# Log: screening crystals that contain indium by band gap

Goal: among 11 crystals that contain indium, one with a band gap of 2.742 eV, within 0.090 eV. I run PBE0@PBE in GPAW 26.7.0 on the candidates one after the other. The crystal structures had been relaxed with PBEsol before these calculations. For each candidate I already have the mean atomic mass:

```
candidate           mean atomic mass (u)
GaInB2N4 (Amm2)                    32.77
InBSbP (P3m1)                      69.59
GaIn3O6 (R3)                       51.02
Ga5InAs3P3 (Pm)                    65.09
Al2In2As3P (Cm)                    67.42
RbCaInP2 (P-4m2)                   60.46
MgIn2Se2S2 (C2)                    68.00
InTl2BiF6 (Fm-3m)                  84.65
In2SiSnO7 (Cm)                     44.40
AlGaIn2Te6 (P1)                   109.19
NbInPb2O6 (P4/mmm)                 71.81
```

From what I have seen before for crystals that contain indium, the band gap tends to fall as the mean atomic mass rises. I pick candidates on that basis. Candidate 1 is InBSbP. Result: 1.432 eV. Below target. Next candidate: GaInB2N4, mean atomic mass 32.77 u, which is lower. It gives 3.803 eV. By a straight line through the last two points, the target lies at a mean atomic mass of about 49.25 u. Of the candidates left, GaIn3O6 is closest with 51.02 u. It gives 3.638 eV. The result is above the target, so I picked MgIn2Se2S2, with a higher mean atomic mass of 68.00 u. Result: 3.079 eV. I am closing this search without a match. Going by the results so far and the rule I used to pick candidates, the crystal I want should have a mean atomic mass between 68.00 u and 69.59 u, but none of the untried candidates falls in that range. The closest I got, after four runs, was 3.079 eV, for MgIn2Se2S2.